Which of 11 crystals of space group I4/m has a density of 8.772 g/cm³, within 0.400 g/cm³? We calculate the density one candidate at a time with PBE in the unnamed code. Below, each candidate appears with its mean atomic mass, which is already known.

<table>
<tr><th>candidate</th><th>mean atomic mass (u)</th></tr>
<tr><td>ZnBe2Te5</td><td>90.2</td></tr>
<tr><td>Hf5H2</td><td>127.8</td></tr>
<tr><td>In4Ru</td><td>112.1</td></tr>
<tr><td>MgZn4O</td><td>50.3</td></tr>
<tr><td>IrRu4</td><td>119.3</td></tr>
<tr><td>Nb5N</td><td>79.8</td></tr>
<tr><td>WMo4</td><td>113.5</td></tr>
<tr><td>TiO2</td><td>26.6</td></tr>
<tr><td>Ti4Mo</td><td>57.5</td></tr>
<tr><td>CsHS</td><td>55.3</td></tr>
<tr><td>SiSn4</td><td>100.6</td></tr>
</table>

For crystals of space group I4/m, earlier results show that the density is mostly higher where the mean atomic mass is higher. We let this guide the search. First up is SiSn4, which gives 6.365 g/cm³. That's too low, so next is a crystal with a higher mean atomic mass: IrRu4, at 119.3 u. It gives 14.175 g/cm³. Following a straight line through the last two points, we look for a mean atomic mass near 106.4 u. That leads to In4Ru (112.1 u), with a result of 8.762 g/cm³. This is the crystal we were looking for, so the search ends here.